Among 14 crystals of space group R3m that contain sulfur, a crystal is sought whose elastic constant C33 is 84.68 GPa ± 4.00 GPa. Candidates are calculated one by one with PBEsol in the unnamed plane-wave code.

The table lists the mean nearest-neighbour distance of each candidate as obtained in earlier calculations.

| candidate | mean nearest-neighbour distance (Å) |
|---|---|
| Mg4CdSe2S3 | 2.475 |
| ZnCd3SeS3 | 2.422 |
| Hg5Se4S | 2.621 |
| Zn2Cd2SeS3 | 2.417 |
| CuAg3Ge4P4S4 | 2.264 |
| CuGePS | 2.222 |
| Be4CdSe2S3 | 2.152 |
| ZnHgSeS | 2.402 |
| Zn2CdHgS4 | 2.388 |
| Zn2Cd2TeS3 | 2.425 |
| Al2CS | 2.033 |
| LiCSN | 1.478 |
| In4CdSb4S | 2.728 |
| Mg2Zn2CdS5 | 2.377 |

In earlier results for crystals of space group R3m that contain sulfur, the elastic constant C33 mostly falls as the mean nearest-neighbour distance rises: a larger mean nearest-neighbour distance goes with a lower elastic constant C33. The candidates are chosen accordingly.

Starting with ZnHgSeS, the calculated elastic constant C33 is 107.88 GPa. The result exceeds the target. The next candidate has a larger mean nearest-neighbour distance: Hg5Se4S (2.621 Å), giving 83.65 GPa. The tolerance is met, and this crystal is the one looked for. The search took two runs.